### Selection of a crystal by effective hole mass from crystals that contain carbon

Calculations with r2SCAN in VASP were made for one candidate after another, to find among 13 crystals that contain carbon one with an effective hole mass of 0.61 mₑ within 0.06 mₑ. The following table gives the band gap of the candidates, as found in earlier calculations.

| candidate | band gap (eV) |
|---|---|
| Si2C3 (I-4m2) | 1.521 |
| Si3CO8 (P3) | 6.335 |
| Sc3C2I (P-3m1) | 0.638 |
| Cd4CF4 (I4/mmm) | 1.673 |
| Be2C (antifluorite) | 1.523 |
| GeSiC2 (P-4m2) | 1.797 |
| BiCN2F (Cmcm) | 1.795 |
| Al2TeC (I-42d) | 1.075 |
| HfSi2C3 (P3m1) | 0.849 |
| Sr2SiCN4 (C2/m) | 1.787 |
| CaP2C (R-3m) | 0.943 |
| Si11C (C2) | 0.543 |
| In4SeC2S (I-4) | 0.791 |

The choice of candidates followed earlier results for crystals that contain carbon, in which a larger band gap mostly came with a larger effective hole mass.

The first candidate was Al2TeC, with an effective hole mass of 0.41 mₑ. A result that low called for a larger band gap. The next candidate, Cd4CF4, with a band gap of 1.673 eV, gave 1.75 mₑ. This was too high, so a crystal with a smaller band gap came next: Si2C3, with 1.521 eV. It gave 0.57 mₑ. With this result, the crystal that had been sought was found after three runs.